Among 14 crystals of space group I-4m2, we look for one whose formation energy is -1.333 eV/atom, to within 0.080 eV/atom. Each candidate is calculated separately with r2SCAN, using GPAW.

Earlier calculations provide the volume per atom of every candidate, which we collect here.

| candidate | volume per atom (Å³) |
|---|---|
| NaLiPtH4 | 11.29 |
| Al2InP2N | 17.85 |
| GeBiSbTe4 | 32.78 |
| ZrCoRuSi2 | 14.51 |
| AlIn2Sb2As | 30.76 |
| AlGa2P2N | 17.21 |
| Lu2ScInN4 | 12.73 |
| HfTiS4 | 21.96 |
| ZrBN2Cl | 13.71 |
| CaZn2O3 | 13.42 |
| NbWO4 | 11.18 |
| TaMoN | 12.56 |
| ScNbSi2O8 | 10.42 |
| Ga2InSb3 | 30.70 |

Among crystals of space group I-4m2, a larger volume per atom has mostly gone together with a higher formation energy in earlier results. This helps us decide which candidate to try next.

The calculation for CaZn2O3 comes first and gives -2.023 eV/atom. That lies below the target, so we look for a larger volume per atom. The choice is Al2InP2N, whose volume per atom is 17.85 Å³, and the result is -0.588 eV/atom. The last two results give a linear estimate. The target should lie at a volume per atom of about 15.55 Å³. Among those left, ZrCoRuSi2 is closest at 14.51 Å³. It yields -0.771 eV/atom. Since the value is too high, the next candidate should have a smaller volume per atom. We take ZrBN2Cl, with 13.71 Å³, which gives -1.363 eV/atom. The result lies within the tolerance, which makes this the crystal sought. No further candidates need to be checked.